Finding a wanted maximum zone-centre phonon frequency without LO shift among crystals that contain silicon

Among 13 crystals that contain silicon, one is sought whose maximum zone-centre phonon frequency without LO shift equals 461.4 cm⁻¹ within 6.0 cm⁻¹. Each candidate is calculated in turn with GFN1-xTB in tblite. Before the search, the mean atomic mass of all candidates is known. The values are given below.

\begin{tabular}{lrr}
\hline
candidate & structure & mean atomic mass (u) \\
\hline
Si5Sn3 & Cmm2 & 62.07 \\
Si4Ge7Sn3 & R3m & 69.78 \\
Si7Sn & R3 & 39.41 \\
Si9Sn & R3m & 37.15 \\
Si2Ge3Sn & I-4m2 & 65.46 \\
Si5Ge4Sn3 & P3m1 & 65.59 \\
SiGe3 & R-3m & 61.49 \\
SiGe2 & C2/m & 57.78 \\
Si3Sn2 & Cm & 64.33 \\
ZnW6SiSe6 & P-6 & 119.31 \\
SiC & Imm2 & 20.05 \\
SiGe4Sn & C2 & 72.89 \\
SiGe & Amm2 & 50.36 \\
\hline
\end{tabular}

Earlier results for crystals that contain silicon show that those with a higher mean atomic mass mostly have a lower maximum zone-centre phonon frequency without LO shift. This guides the choice of candidates.

The calculation for SiC, the first candidate, gives 829.5 cm⁻¹.

Since the result is above the target, a crystal with a higher mean atomic mass is chosen next. This is SiGe4Sn, whose mean atomic mass is 72.89 u, and its result is 365.6 cm⁻¹.

The last two results, joined by a straight line, indicate a mean atomic mass of about 61.98 u. The next candidate is therefore Si5Sn3, whose mean atomic mass of 62.07 u is closest, and the calculation gives 461.6 cm⁻¹.

That result is within the tolerance, so this is the crystal that was sought.